Which of 12 crystals that contain gadolinium has a mean nearest-neighbour distance of 2.422 Å, within 0.030 Å? We compute the mean nearest-neighbour distance one candidate at a time with PBEsol in VASP.

The mean atomic mass is already known for all candidates:

```
candidate         structure  mean atomic mass (u)
Gd2TeO2              I4/mmm                 94.82
GdY2N3                P-3m1                 62.85
GdYPt2Sb2               R3m                146.64
GdCu5                P6/mmm                 79.16
GdCl3                P6_3/m                 65.90
GdPd3            Cu3Au type                119.13
KGdSn2O6             P4/mmm                 52.98
GdMgFe4               F-43m                 67.49
GdRh5                P6/mmm                111.97
Gd3RuO7                Cmcm                 62.26
GdTiO3     cubic perovskite                 50.62
GdPt2Si2             I4/mmm                120.72
```

Earlier results for crystals that contain gadolinium show that those with a higher mean atomic mass mostly have a larger mean nearest-neighbour distance, which guides the choice. We start with KGdSn2O6, which gives 2.173 Å. Below the target, hence GdCu5 next, whose mean atomic mass of 79.16 u is higher. Result: 2.543 Å. The last two results, joined by a straight line, suggest a mean atomic mass of roughly 70.60 u. The remaining candidate nearest to it, GdMgFe4 at 67.49 u, yields 2.615 Å. GdMgFe4 took the value further from the target despite its mean atomic mass, so the rule of thumb has limits here. We continue. Since the value is too high, we pick Gd3RuO7 with its lower mean atomic mass (62.26 u) and obtain 2.079 Å. Too low. Next is GdCl3, with the higher mean atomic mass of 65.90 u, giving 2.790 Å. Above the target, hence GdY2N3 next, whose mean atomic mass of 62.85 u is lower. Result: 2.436 Å. That matches 2.422 Å within tolerance, and this crystal is the one looked for, found after six runs.